# Solution sheet: Debye temperature of crystals of three elements

Which of 15 crystals of three elements has a Debye temperature of 379.77 K, within 20.00 K? The Debye temperature is calculated for one candidate at a time, with SevenNet-l3i5 in SevenNet. The table below gives the mean nearest-neighbour distance for each candidate. The values come from earlier calculations.

```
candidate  structure  mean nearest-neighbour distance (Å)
TiSiO4          Pmma                                1.689
Zr4TaC5       I4/mmm                                2.301
Al3CuIr         P3m1                                2.495
ScAl3O6          R-3                                1.898
Cu9Ag3Sn4         Pm                                2.668
LuGaB4          Cmmm                                1.973
Ta2Nb3P5        C2/m                                2.495
Al2Cu2Rh         R3m                                2.557
La2In8Co      P4/mmm                                3.076
VMoC             R3m                                2.052
BaYO3           Imma                                2.350
NiRuSi2       P4/mmm                                2.486
ZnSnO3          C2/m                                2.006
InW6Sn          Pm-3                                2.628
Al8AsP7         P3m1                                2.384
```

We choose by mean nearest-neighbour distance. For crystals of three elements, a larger mean nearest-neighbour distance has mostly gone with a lower Debye temperature.

Al3CuIr is calculated first. Its Debye temperature is 340.18 K. The value is too low. A smaller mean nearest-neighbour distance should help, so we try Al8AsP7 (2.384 Å). It gives 479.45 K. Draw a straight line through the last two results. It meets the target at a mean nearest-neighbour distance of about 2.463 Å. So we try NiRuSi2, whose mean nearest-neighbour distance is 2.486 Å. It gives 386.78 K. So this is the crystal we wanted. It meets 379.77 K.